For NbN (WC type), the pressure is varied until the minimum optical phonon frequency comes to 513.26 cm⁻¹ within 1.00 cm⁻¹. Runs use UPET 0.3.1 with PET-OMAD-S. Runs are possible only at 0, 2.5, 5 and 10 GPa.

Starting at 0 GPa, the result is 506.33 cm⁻¹.

The value from the first run, made at an end of the range, is too low. The settings left all lie on one side. The next run uses 5 GPa and yields 520.76 cm⁻¹.

From a straight line through the last two results, the target lies near 2.4 GPa. At 2.5 GPa, the closest available setting, the result is 513.60 cm⁻¹.

This is within the tolerance, so the search ends.